## Lattice parameter c of Ca2CdSnCl8 (P4mm) as a function of pressure

This section determines, by SevenNet-0+D3(BJ) calculations in SevenNet 0.13.0, the pressure for which the lattice parameter c of Ca2CdSnCl8 (P4mm) is 13.16 Å, within 0.01 Å. No settings other than 0, 1.5, 3 and 4.5 GPa are accessible to calculation.

The first run, at 4.5 GPa, gives 12.87 Å. At this stage the result was too low. It is known that pressure usually shortens the lattice parameters. Accordingly, the search moved to 1.5 GPa, where the calculated value was 13.00 Å.

The next run continues in the same direction, to 0 GPa, as the last step did not go far enough. It gives 13.16 Å. The result 13.16 Å at 0 GPa meets the target, and the search ends after three runs.